Selecting among crystals that contain oxygen by shear modulus

This section looks for one among 9 crystals that contain oxygen with a shear modulus of 119.2 GPa, within 3.0 GPa. Candidates are calculated one at a time with LDA in CP2K. For each candidate, the formation energy is already known from earlier calculations. The following table gives these values.

| candidate | structure | formation energy (eV/atom) |
|---|---|---|
| PbTiO3 | cubic perovskite | −2.5709 |
| CaPbO3 | R-3 | −2.0778 |
| Ca3ZnO4 | R-3m | −2.8060 |
| SiGeSn2O8 | Immm | −2.1075 |
| BAsO4 | I-4 | −1.8509 |
| Cs2CdS2O6 | R-3m | −1.7600 |
| SiO2 | rutile | −3.0558 |
| ZrO2 | fluorite | −3.8087 |
| SiCO4 | F-43m | −1.8685 |

The choice is guided by earlier results. For crystals that contain oxygen, those with a higher formation energy mostly show a lower shear modulus.

First, Ca3ZnO4 is calculated. The result is 59.5 GPa. This is too low. So the next candidate should have a lower formation energy. It is ZrO2, with a formation energy of −3.8087 eV/atom. It gives 120.2 GPa. This crystal is the one sought. The search took two runs.